Aim: to find the strain along [001] under uniaxial stress at which the transverse strain of KLaSn2O6 (P4/mmm) reaches 0.8 %, within 0.1 %. Method: SevenNet-l3i5+D3(BJ) calculations in SevenNet 0.13.0. Calculations can be carried out at the following settings only: -3, -1.5, +1.5 and +3 %.

First setting: +3 %. Result: -0.8 %. At this stage the result is too low, and a crystal that is stretched in one direction usually shrinks across it. Setting -1.5 % is therefore run next. It gives 0.4 %. A straight line through the last two runs reaches the target at about -3.0 %. The nearest available setting is -3 %, which gives 0.8 %. That lies within the tolerance, and no further runs are needed.

All calculations performed are summarised in the following table, in chronological order.

| strain (%) | transverse strain (%) |
|---|---|
| 3 | -0.8 |
| -1.5 | 0.4 |
| -3 | 0.8 |